Searching crystals of space group Imm2 for a given formation energy

The question is which of 13 crystals of space group Imm2 has a formation energy of -0.95 eV/atom, within 0.08 eV/atom. To answer it, the formation energy is calculated with r2SCAN in VASP 6.6.1, one candidate after the other. For each candidate, the volume per atom is already available from earlier calculations.

| candidate | volume per atom (Å³) |
|---|---|
| Al3SbAsP | 24.062 |
| Au3Sn | 19.533 |
| ZrSi2GeO8 | 9.491 |
| Mg2Hg3Te4Se | 33.586 |
| Li2SnTe3 | 32.634 |
| YAlGaN3 | 10.957 |
| Cd3Te2Se | 33.020 |
| TaNbCo2Ru2 | 13.905 |
| YScBN3 | 11.877 |
| GaB2Sb3 | 21.314 |
| SiGe2SnO8 | 9.639 |
| Ti2VMoN2 | 11.922 |
| Ga2InP3 | 21.929 |

Earlier results for crystals of space group Imm2 show that those with a larger volume per atom mostly have a higher formation energy. This guides the choice of candidates.

For YAlGaN3, the first candidate, the calculated formation energy is -1.04 eV/atom.

The result lies below the target. The next candidate therefore has a larger volume per atom: YScBN3, at 11.877 Å³, which gives -0.98 eV/atom.

This crystal is the one that was looked for, and the search ends here.